Which of 13 crystals of space group C2/m has a Young's modulus of 44 GPa, within 10 GPa? The Young's modulus is calculated for one candidate at a time, with PET-OMAD-S in UPET 0.3.1. The mean nearest-neighbour distance of each candidate is known from earlier calculations and is listed below.

\begin{tabular}{lr}
\hline
candidate & mean nearest-neighbour distance (Å) \\
\hline
CdSn5S6 & 2.772 \\
Sc3Ga2InN6 & 2.169 \\
Ba3Ge7Pb2 & 2.911 \\
Zn4TeSe2S & 2.553 \\
Sc4GaN5 & 2.196 \\
Sc6As2S & 2.609 \\
AlGaS3 & 2.293 \\
Zr6C5 & 2.249 \\
TiTa2Al9 & 2.696 \\
Ge3SnS4 & 2.628 \\
NaLi2Y3S6 & 2.702 \\
Ca6AsP2I3 & 2.950 \\
Pb4Te2SeS & 3.049 \\
\hline
\end{tabular}

For crystals of space group C2/m, earlier results suggest that the mean nearest-neighbour distance and the Young's modulus tend to move in opposite directions. Candidates with a larger mean nearest-neighbour distance are therefore expected to have a lower Young's modulus.

1. The search begins with CdSn5S6. Its Young's modulus is 57 GPa.
2. The result lies above the target. The next candidate therefore has a larger mean nearest-neighbour distance: Ba3Ge7Pb2, at 2.911 Å, which gives 49 GPa.

The result is close enough to 44 GPa, so this crystal is the one the search was looking for.